The aim was to find the strain along [110] under uniaxial stress at which the volume per atom of Ge (diamond) reached 22.95 Å³, within 0.02 Å³. This was determined by calculations with PBEsol in the unnamed code. At no setting other than -0.8, 0, +0.8 and +1.6 % was a run possible.

The search began at 0 %, where the calculation gave 22.86 Å³.

The result up to this point was too low. Because stretching a crystal usually gives it more volume, the setting was changed to +1.6 %. This gave 23.06 Å³.

A straight line through the last two runs reached the target at about +0.72 %. The nearest available setting, +0.8 %, gave 22.96 Å³.

The target of 22.95 Å³ was thereby met within the tolerance, and the search ended after three runs.